**Locating the biaxial strain in the (11-20) plane at which Y2O3 (P-3m1) reaches a target minimum direct gap**

Calculations with PBE in GPAW determine the biaxial strain in the (11-20) plane at which Y2O3 (P-3m1) has a minimum direct gap of 4.289 eV, to within 0.020 eV. Runs are available only at 0, +1, +2 and +3 %.

The first run, at 0 %, gives 4.487 eV. Run one sat at the edge of the available settings and came out too high. With one side left to search, +1 % is next. Result: 4.397 eV. The last two runs, joined by a straight line, put the target near +2.2 %. The run at +2 %, the closest setting available, gives 4.278 eV. The result lies within tolerance. Total: three runs.